Consider BiSbS3 (single layer). Calculations with BLYP in SIESTA are used to find the biaxial strain in its plane at which its electron affinity equals 4.85 eV, to within 0.01 eV. The calculations were done on structures relaxed beforehand with a separate method, PBEsol. The setting cannot be varied freely here, because results can be obtained at 0, +0.8, +1.6 and +2.4 % and at no other values.

A first calculation at 0 % yields 4.80 eV. The first run sat at the very edge of the available settings, and its value came out too low. That leaves only one direction in which to move, so the next run uses +0.8 %. The result is 4.84 eV. The result lies within the tolerance, and the search for 4.85 eV is complete after two runs.